At which pressure does the lattice parameter a of CoNi7Si4 (P-3m1) come to 3.89 Å, within 0.01 Å? I tried to answer this with MACE-MPA-0 calculations in MACE. Only the following settings could be computed: 0, 5, 10, 15 and 20 GPa.

I began with 20 GPa, which gives 3.80 Å.

So far the value was too low. It is well established that pressure usually shortens the lattice parameters, so the next setting to try was 15 GPa, and it gave 3.82 Å.

A straight line through the last two runs reaches the target at about -2.5 GPa. The nearest setting available is 0 GPa, and it gives 3.89 Å.

Since this is within the tolerance, there was no need for another run.